We run GPAW with PBEsol at several values of the biaxial strain in its plane until the band gap of BiSbTe3 (single layer) lies within 0.01 eV of 0.60 eV. The setup permits runs at 0, +0.8, +1.6 and +2.4 %. No intermediate or further settings enter the calculation.

We start at 0 % and obtain 0.74 eV. The first run uses the outermost setting and returns a value that is too high, so every remaining candidate lies on one side of it. The next run uses +1.6 % and gives 0.60 eV. The value falls within the tolerance. We stop the search.